### Crystals that contain scandium screened by maximum zone-centre phonon frequency without LO shift

The question is which of 13 crystals that contain scandium reaches a maximum zone-centre phonon frequency without LO shift of 881 cm⁻¹ to within 30 cm⁻¹. Candidates are calculated one after another with SevenNet-0 in SevenNet. Values of volume per atom from earlier calculations are given for all candidates in the table below.

```
candidate                  volume per atom (Å³)
Sc4GaN5 (Immm)                            11.12
Sc2Ge3Te3Se3 (C2/m)                       26.70
Sc2TiAlO6 (Fm-3m)                         10.53
ScP (rock salt)                           18.84
Sc3Ti2N3O4 (I-4m2)                        11.46
YScGa6N8 (C2/m)                           10.77
Sc3Ge2N3O4 (I-4m2)                        10.80
ScInO3 (cubic perovskite)                 13.58
Y2ScAlO6 (P4/mmm)                         11.65
Sc2Zn2O5 (P6_3/mmc)                       12.65
Sc8P3I3 (C2/m)                            24.18
Ba2ScRuO6 (Fm-3m)                         13.95
ScTaC2 (R-3m)                             12.06
```

The choice is guided by earlier results for crystals that contain scandium: in most of them, a larger volume per atom is accompanied by a lower maximum zone-centre phonon frequency without LO shift.

The first candidate is ScInO3, and its maximum zone-centre phonon frequency without LO shift comes out at 588 cm⁻¹. Since the value lies below the target, Sc2TiAlO6 is chosen for its smaller volume per atom of 10.53 Å³. Its result is 878 cm⁻¹. The crystal sought has thus been found, and the search is complete.